We look for the biaxial strain in the (0001) plane that brings the mean nearest-neighbour distance of TaMo3Se2S6 (P3m1) to 2.4280 Å, allowing a tolerance of 0.0010 Å. The calculations use PBE+D3(BJ) in VASP. Since calculations could be done at -4.5, -3, -1.5 and 0 % only, the question must be answered among these values.

We begin at −4.5 % and obtain 2.4102 Å. At present the result is too low. We know that stretching a crystal usually moves its atoms apart, and this points towards −1.5 %. That setting gives 2.4280 Å. This is within the tolerance, so the search ends here.